For Si2Sn3Pb3 (Pmm2), the pressure that gives a lattice parameter a of 4.344 Å within 0.003 Å is determined with PBEsol, using Quantum ESPRESSO. Only the settings 0, 0.5, 1 and 2 GPa are available for runs.

A value of 4.408 Å results from the initial run at 0 GPa.

Because pressure usually shortens the lattice parameters, and the value so far is too high, the search was moved to 1 GPa. A value of 4.376 Å was found.

A straight-line estimate through the last two points gives about 2.00 GPa. The nearest available setting is 2 GPa, and it yields 4.346 Å.

The result is close enough to 4.344 Å, so the search is ended. In total, three runs were made.